This search covers 10 crystals that contain silicon. The goal is a maximum zone-centre phonon frequency without LO shift of 797 cm⁻¹ within 20 cm⁻¹, and we calculate candidates one at a time using PET-OMat-S in UPET. Below is the mean nearest-neighbour distance of each candidate, as found in earlier calculations.

```
candidate          mean nearest-neighbour distance (Å)
Hf4Si3Ge (P2/m)                                   2.70
ZrNiSi2Ge2 (F222)                                 2.68
Ti3NiPd4Si8 (Pm)                                  2.43
Ni3SiGe (Cmcm)                                    2.33
Si3Pb2C5 (C2)                                     1.97
Ni6SiS2 (I4mm)                                    2.28
Ti3SiGe4 (P-43m)                                  2.47
Si4GeC (P3m1)                                     2.14
Ni4SiGe3 (Pmn2_1)                                 2.34
Ac3Si (P6_3/mmc)                                  3.45
```

Earlier results for crystals that contain silicon show that those with a larger mean nearest-neighbour distance mostly have a lower maximum zone-centre phonon frequency without LO shift, which helps choose where to look next. The first candidate is Ac3Si, and its maximum zone-centre phonon frequency without LO shift comes out as 163 cm⁻¹. Below the target. Si4GeC has a smaller mean nearest-neighbour distance, 2.14 Å, and gives 723 cm⁻¹. A straight line through the last two results puts the target at a mean nearest-neighbour distance of about 1.97 Å. Of the candidates left, Si3Pb2C5 comes nearest (1.97 Å), and it gives 795 cm⁻¹. That fits the target of 797 cm⁻¹, so this crystal is the answer.